For GaFe3O6 (R3), the biaxial strain in the (0001) plane is varied until the calculated strain normal to the plane equals −0.398 % within 0.090 %. All runs use PBE in VASP 6.6.1. Calculations are available only at the settings -1, -0.5, +0.5 and +1 %.

At −1 %, the first calculation yields 0.857 %. The value so far is too high. Since a crystal that is stretched in a plane usually gets thinner across it, the next run used +0.5 %, which gave −0.434 %. Since this value is within the tolerance of the target value, no further runs are needed. If the results are interpolated, the setting that gives exactly −0.398 % is about +0.458 %.